Biaxial strain in its plane as a route to a target film height in TiSnS4 (single layer)

Calculations with PBE in GPAW 26.7.0 serve to find the biaxial strain in its plane that brings the film height of TiSnS4 (single layer) to 2.84 Å, to within 0.01 Å. Calculations are available only at -2.4, -1.2, 0, +1.2 and +2.4 %, so the answer must be chosen from these settings.

At -2.4 %, the starting point, the result is 2.98 Å. The opening run, at the outermost setting, returned a value that is too high. The remaining candidates all lie on one side of it, so -1.2 % follows, with a result of 2.94 Å. Still short of the target, the search continues in the same direction at 0 %, which yields 2.90 Å. A further step in the same direction, to +2.4 %, gives 2.83 Å, the last one having fallen short of the target. This agrees with the target of 2.84 Å within the tolerance, so the search ends after four runs. An interpolation between runs gives about +2.06 % as the setting for exactly 2.84 Å.